### Target minimum direct gap of TaNbBi2O8 (Pm): determination of the required strain along [100] under uniaxial stress

Sought is the strain along [100] under uniaxial stress at which TaNbBi2O8 (Pm) has a minimum direct gap of 4.805 eV, within 0.010 eV. Calculations with PBE0@PBE in GPAW 26.7.0 are used. The calculations were based on structures previously relaxed with PBEsol. The settings available for runs are limited to -3, -1.5, 0, +1.5 and +3 %.

A first run is made at +3 %, giving 4.846 eV. The opening run at the outermost setting gave too high a value. The search was accordingly continued on the only side left, with +1.5 %, for which 4.801 eV was obtained. This is within the tolerance, and the search ends. Interpolating between the runs, a value of exactly 4.805 eV is expected at about +1.63 %.